The aim is to find, by calculation with PBE+D3(BJ) in VASP, the pressure for which the mean nearest-neighbour distance of MoS2 (P6_3/mmc) equals 2.399 Å within 0.001 Å. Calculations are available at 0, 1.5, 3 and 4.5 GPa and at no other settings.

The first run, at 4.5 GPa, gives 2.384 Å. The value so far is too low. Since pressure usually brings the atoms closer together, the next setting is 1.5 GPa, which gives 2.393 Å. A straight line through the last two runs reaches the target at about -0.5 GPa. The nearest available setting is 0 GPa, which gives 2.399 Å. With this result inside the tolerance, the search stops here, having taken three runs.